Using PBEsol in the unnamed code, I calculate the elastic constant C11 of one candidate at a time, looking among 10 crystals of space group I-4 for a value of 263.61 GPa within 3.00 GPa.

I start from the mean nearest-neighbour distances of the candidates, which earlier calculations provide:

| candidate | mean nearest-neighbour distance (Å) |
|---|---|
| Cd2SiGeN4 | 1.8926 |
| Ga2CdS4 | 2.3194 |
| Al5Sb4As | 2.5682 |
| MgGaInTe4 | 2.6838 |
| Cu2SiSnP4 | 2.2780 |
| GaAg2BS4 | 2.1201 |
| AlAg2BS4 | 2.1176 |
| MnGaInTe4 | 2.6696 |
| InAg2BS4 | 2.1461 |
| Cd2SiGeP4 | 2.3356 |

Earlier results for crystals of space group I-4 show that those with a larger mean nearest-neighbour distance mostly have a lower elastic constant C11. I use this to guide the choice. My first run is for GaAg2BS4. The elastic constant C11 is 115.38 GPa. Since the value falls short, I move to a smaller mean nearest-neighbour distance and choose Cd2SiGeN4 (1.8926 Å). The result is 264.22 GPa. This is the crystal I was looking for, so the search ends here.